For Mg2ZnCdO4 (R-3m), the band gap depends on the pressure. Runs with HSE06 in VASP find the pressure that gives 3.72 eV, within 0.02 eV. These calculations start from structures relaxed with another method, r2SCAN. Runs are possible only at 0, 5, 10 and 15 GPa.

At 5 GPa, the first run gives 3.57 eV. Too low. With one run, the way to go is unclear. The second run, at 0 GPa, gives 3.42 eV. From the last two runs, a straight line puts the target at about 10.0 GPa. At 10 GPa, the closest setting, the run gives 3.71 eV. The result is close enough to the target. No further run is needed.

The table gives every run in sequence.

| pressure (GPa) | band gap (eV) |
|---|---|
| 5 | 3.57 |
| 0 | 3.42 |
| 10 | 3.71 |